### A wanted Fermi velocity among crystals that contain platinum

Which of these 10 crystals that contain platinum has a Fermi velocity of 3.003 ×10⁵ m/s, within 0.200 ×10⁵ m/s? I calculate the Fermi velocity one candidate at a time, with PBEsol in GPAW 26.7.0. From previous calculations, the candidates have the following volumes per atom:

```
candidate,volume per atom (Å³)
MnCoPdPt (P4mm),13.588
CuPt (P4/mmm),13.345
FeCoPt2 (Pmmm),13.271
MnPt (CsCl type),14.641
PtRu (WC type),14.213
CuPt3 (P-6m2),14.333
MgPt (R-3m),15.871
PtW2 (fluorite),18.136
PtTe (R-3m),22.332
ZnPt (R-3m),14.334
```

I rely on a trend seen in earlier results for crystals that contain platinum: a larger volume per atom usually means a higher Fermi velocity.

First candidate: PtW2. Result: 4.536 ×10⁵ m/s. The result is above the target, so the next pick has a smaller volume per atom. That is MgPt, with 15.871 Å³, and it gives 7.922 ×10⁵ m/s. Against expectation, MgPt ends up further from the target. Other things besides the volume per atom matter. I carry on. Because the last result is too high, we move to FeCoPt2, whose volume per atom of 13.271 Å³ is smaller. The calculation yields 3.079 ×10⁵ m/s. That is the crystal sought. I needed three runs to find it.